Calculations with PBEsol in the unnamed plane-wave code determine the biaxial strain in the (001) plane at which TbAl4 (Imma) has a mean nearest-neighbour distance of 2.7379 Å, to within 0.0010 Å. The available settings are limited to -3, -2, -1 and 0 %.

The first run, at 0 %, gives 2.7575 Å. The result so far is too high, and stretching a crystal usually moves its atoms apart. This points to -1 %, which gives 2.7470 Å. A straight line through the last two runs reaches the target at about -1.9 %. The nearest available setting, -2 %, gives 2.7379 Å. This is within tolerance. The search ends.